Target: a maximum zone-centre phonon frequency without LO shift of 391.7 cm⁻¹, within 20.0 cm⁻¹. The candidates are 17 crystals that contain manganese. Their maximum zone-centre phonon frequency without LO shift is calculated one by one with MACE-MPA-0 in MACE. For each candidate, the mean nearest-neighbour distance is known from previous calculations. The table collects these values.

| candidate | structure | mean nearest-neighbour distance (Å) |
|---|---|---|
| MnMoB2 | I-4m2 | 2.007 |
| SrMnPbBi | I4/mmm | 3.088 |
| Sr2MnAlO5F | Pmmm | 2.066 |
| MnCo2Ge | Heusler | 2.484 |
| MnFe2Co | P-6m2 | 2.460 |
| NaLiMn4S8 | F-43m | 2.382 |
| MnNiF6 | R-3 | 1.863 |
| MnFePt2 | Pmmm | 2.694 |
| MnCoNi6 | Pmm2 | 2.477 |
| Ti2MnPbO6 | P4/mmm | 2.110 |
| MnCdCoSi | P4mm | 2.496 |
| MnGe3Se2S2 | Imm2 | 2.612 |
| MnCoOsSi | F-43m | 2.514 |
| Mn2Ni3Pt3 | P4mm | 2.593 |
| NaScMn2O6 | I-42m | 2.003 |
| Mn2PbTe2Se | Imm2 | 2.725 |
| MnPd | CsCl type | 2.703 |

The candidates are crystals that contain manganese. For such crystals that contain manganese, earlier results link a larger mean nearest-neighbour distance with a lower maximum zone-centre phonon frequency without LO shift in most cases. The choice relies on this link.

The opening candidate is MnFePt2, with a result of 228.6 cm⁻¹. This lies below the target. The search moves to a smaller mean nearest-neighbour distance. The candidate is MnFe2Co (2.460 Å), and it gives 214.1 cm⁻¹. The value for MnFe2Co lies further off than before. Other things besides the mean nearest-neighbour distance matter. The search proceeds. As the result lay below the target, Ti2MnPbO6 was taken next for its smaller mean nearest-neighbour distance of 2.110 Å, and it gave 749.1 cm⁻¹. Linear estimate: the target lies at a mean nearest-neighbour distance of about 2.344 Å. Among those left, NaLiMn4S8 is closest, with 2.382 Å. It gives 379.8 cm⁻¹. That is the crystal looked for. No further candidates are needed.